**The in-plane Young's modulus of single layers: a search for a set value**

The task is to find a crystal with an in-plane Young's modulus of 64.48 N/m, within 9.00 N/m. There are 11 single layers to choose from. We calculate them one by one with PBEsol in CP2K 2026.2.

For each candidate, earlier calculations provide the mean nearest-neighbour distance. The following table collects them.

```
candidate  mean nearest-neighbour distance (Å)
BN                                       1.451
WSeS                                     2.448
ReSeS                                    2.436
ReTeS                                    2.507
InSe                                     2.663
PtSeS                                    2.419
Sb2Te3                                   3.051
C                                        1.424
Sb2S3                                    2.727
Si                                       2.251
TaS2                                     2.462
```

Earlier results for single layers show a pattern. Those with a larger mean nearest-neighbour distance mostly have a lower in-plane Young's modulus. We use this to choose the next candidate.

The first candidate is BN. Its in-plane Young's modulus comes out as 273.49 N/m. Too high. We need a larger mean nearest-neighbour distance, so we take TaS2 (2.462 Å). It gives 104.23 N/m. Linear estimate puts the mean nearest-neighbour distance at about 2.699 Å, so Sb2S3 (2.727 Å) is next. It gives 75.95 N/m. The value is above the target. Next comes Sb2Te3, whose mean nearest-neighbour distance is larger at 3.051 Å. The result is 58.92 N/m. This is the crystal we want. It took four runs to find it.